### Reaching a target volume per atom for Bi (R-3m) by adjusting the pressure

We want the volume per atom of Bi (R-3m) to equal 33.10 Å³, within 0.20 Å³. The setting we vary is the pressure. Each run is an r2SCAN calculation in VASP. Keep in mind that only a few settings are available. They are 0, 1, 2 and 4 GPa.

Let us start with 0 GPa. The result is 36.58 Å³. The current value is too high. Here the physics helps, since pressure lowers the volume per atom. The next setting is therefore 2 GPa. It gives 34.43 Å³. A straight line through the two latest points crosses the target at roughly 3.2 GPa. So we go to 4 GPa, the nearest setting. This gives 33.01 Å³. This value lies within the tolerance. The search ends after three runs.